# Target Debye temperature among crystals of space group Cc

This page records a search among 9 crystals of space group Cc for a Debye temperature of 235 K, within 10 K. Each candidate is calculated in turn with MACE-MPA-0+D3(BJ) in MACE 0.3.16. From earlier calculations, the following values of mean nearest-neighbour distance are available for the candidates:

\begin{tabular}{lr}
\hline
candidate & mean nearest-neighbour distance (Å) \\
\hline
ZrSiN2O & 1.7298 \\
HfSiN2O & 1.7248 \\
ZnSnAsP & 2.4298 \\
In3SbP2 & 2.5914 \\
BaBrClO6 & 1.7248 \\
TiGeN2O & 1.8099 \\
MgZnSiGeO6 & 1.7562 \\
NbCuO3 & 1.9631 \\
GaP3O9 & 1.5543 \\
\hline
\end{tabular}

The candidates were chosen with the help of a trend seen in earlier results for crystals of space group Cc: where the mean nearest-neighbour distance is larger, the Debye temperature is mostly lower. First, GaP3O9 is tried, giving 559 K. With the result above the target, In3SbP2 is calculated next, as its mean nearest-neighbour distance of 2.5914 Å is larger. This yields 231 K. The target of 235 K is met within the tolerance, so this crystal is the one that was looked for.